We searched for the share of Hf replaced by Zr that brought the lattice parameter a of HfN (rock salt) to 4.5408 Å, to within 0.0004 Å, using CHGNet 0.3.0 calculations in the chgnet package. Only a fixed set of settings was available for the simulations: 0, 3.7, 6.25 and 12.5 %.

A first calculation at 3.7 % yielded 4.5351 Å.

The first value was too low. Without knowing which way to move, we ran a second calculation at 6.25 %, which gave 4.5367 Å.

According to a linear estimate from the last two points, the target lay at about 12.8 %. The run at 12.5 %, the nearest setting, gave 4.5406 Å.

This result fell within the tolerance, so no further runs were needed. In all, the search took three runs.